Which of 12 crystals that contain silicon has a band gap of 6.3 eV, within 0.3 eV? The band gap is calculated with PBE0@PBE in GPAW, one candidate at a time. The crystal structures had been relaxed with LDA before these calculations. Each candidate's mean atomic mass is known beforehand and shown in the table below.

```
candidate,mean atomic mass (u)
SiC (R-3m),20.0
ZrSiO4 (Cmmm),30.6
SiGeO4 (Pc),27.5
HfSi4GeN8 (R3m),34.0
HfSiO4 (Cmmm),45.1
Si3SnO8 (C2/m),27.6
SiO2 (P4_2/mnm),20.0
Ca4SiIBr3 (P-43m),61.7
Si7Ge3 (Cm),41.4
Si2SnO6 (C2),30.1
CaMgSi2O6 (C2/c),21.7
SnSiO4 (Cmmm),35.1
```

Guiding the choice here is a trend from earlier results for crystals that contain silicon, in which a higher mean atomic mass mostly comes with a smaller band gap. First, SnSiO4 is calculated, giving 5.2 eV. Too low. Next comes Si2SnO6, whose mean atomic mass is lower at 30.1 u, and it gives 6.1 eV. The search is complete, since this crystal's result is within the tolerance.